## Finding a crystal of the desired volume per atom among crystals of three elements

In this section, 13 crystals of three elements were searched for one with a volume per atom of 30.9 Å³ to within 0.5 Å³. The runs were made one after another with PBE+D3(BJ) in the unnamed plane-wave code.

Already known for all candidates was the mean atomic mass, as shown in the following table.

```
candidate  structure  mean atomic mass (u)
As4P3I3           Cm                  77.3
W2SeS3            Cm                  90.5
HfTaSe4        P-6m2                 112.6
WMoS4           Pmma                  68.0
MgHfO3          P4mm                  50.2
Sc2TeSe         P3m1                  74.1
Ga3SeS2         C2/m                  58.7
CdSnO2          Imma                  65.8
InSb3Te6         R3m                 124.6
W4Se5S3           Cm                 102.2
BiSbCl            Cm                 122.1
CsRbO2          Imm2                  62.6
W3MoS8          Pmm2                  75.3
```

In choosing among the candidates, use was made of earlier results for crystals of three elements: those with a higher mean atomic mass had mostly shown a larger volume per atom. The first candidate was W3MoS8, whose volume per atom came out at 17.4 Å³. Too low a value led to InSb3Te6, whose mean atomic mass of 124.6 u was higher. The calculation gave 31.1 Å³. This crystal matched the target, and the search was complete after two runs.